Calculations with LDA in CP2K were made, one candidate at a time, to find which of 16 crystals of space group P4/mmm had a formation energy of -0.81 eV/atom within 0.09 eV/atom. The table below lists the known mean atomic mass of each candidate.

| candidate | mean atomic mass (u) |
|---|---|
| Na3I2Br | 67.11 |
| YScN2 | 40.47 |
| GaSb | 95.74 |
| GaInTe2 | 109.94 |
| HgGeF6 | 48.40 |
| ScAlN2 | 24.99 |
| SnPb3Te3Se | 150.26 |
| Al2NiCu | 44.05 |
| YInP2 | 66.42 |
| Mg4P2Se | 34.02 |
| CaZr2PbO6 | 52.57 |
| Al3Co | 34.97 |
| TiAlN2 | 25.72 |
| TiGe3O6 | 36.18 |
| InSb | 118.29 |
| AlSb | 74.37 |

Previous results for crystals of space group P4/mmm indicated that the formation energy mostly rose with the mean atomic mass, those with a higher mean atomic mass having a higher formation energy. The search followed this.

The first candidate was CaZr2PbO6, with a formation energy of -3.07 eV/atom.

Being too low, the result pointed to a higher mean atomic mass. SnPb3Te3Se (150.26 u) was calculated next and gave -0.36 eV/atom.

This was too high, so a crystal with a lower mean atomic mass came next: InSb, whose mean atomic mass was 118.29 u. It gave 0.10 eV/atom.

Against the rule of thumb, InSb took the result further from the target. The mean atomic mass was clearly not the only factor, and the search continued. Since the value exceeded the target, GaSb, with its lower mean atomic mass of 95.74 u, was taken next, giving 0.16 eV/atom.

With GaSb, the result moved away from the target despite its mean atomic mass. The rule of thumb did not hold here, and the search went on. Since the value exceeded the target, YInP2, with its lower mean atomic mass of 66.42 u, was taken next, giving -0.79 eV/atom.

This crystal met the target within the tolerance, so the search ended here.